### Matching the mean nearest-neighbour distance of W3MoSe8 (P-6m2) to a target through the pressure

Question: which pressure gives W3MoSe8 (P-6m2) a mean nearest-neighbour distance of 2.5223 Å, to within 0.0020 Å? Runs with tblite at the GFN1-xTB level settle it. Runs are available only at 0, 2, 4 and 8 GPa.

Starting at 0 GPa, we obtain 2.5316 Å. The value so far is too high. Since pressure usually brings the atoms closer together, the next setting is 2 GPa, which gives 2.5229 Å. That is within tolerance, so no further run is needed. The search took two runs.